The aim is to find, among 10 crystals of three elements, one with an effective hole mass of 0.582 mₑ, within 0.070 mₑ. Candidates are calculated one by one with PBE+rVV10L in VASP 6.6.1. All calculations use structures previously relaxed with PBE.

The table lists the band gap for each candidate, taken from earlier calculations.

```
candidate         structure  band gap (eV)
Mg6SeS5                P3m1           2.62
ScNbO4                 Cmmm           2.04
Cd6SeS5                P3m1           0.64
Si3SnC4               P-43m           1.71
Sc3In2N5               R-3m           1.18
La2MgO4              I4/mmm           2.44
ZnAl2S4              spinel           2.43
YAlO3      cubic perovskite           2.82
ZnCdTe2                 R3m           0.58
Cd2SeS                P-4m2           0.65
```

For crystals of three elements, earlier results show band gap and effective hole mass mostly rising together. A larger band gap therefore points to a larger effective hole mass. The search starts with ScNbO4, which gives 2.221 mₑ. Since the result lies above the target, ZnCdTe2 comes next, with a smaller band gap of 0.58 eV. Its value is 0.145 mₑ. Drawing a straight line through the two latest points gives a band gap near 0.89 eV, so Cd2SeS (0.65 eV) is next. It gives 0.194 mₑ. The value falls short of the target, which points to a larger band gap. Sc3In2N5, with 1.18 eV, gives 0.413 mₑ. A straight line through the last two results puts the target at a band gap of about 1.59 eV. Of the remaining candidates, Si3SnC4 comes nearest, at 1.71 eV, and gives 0.598 mₑ. This crystal fits the target, and no further candidates are needed.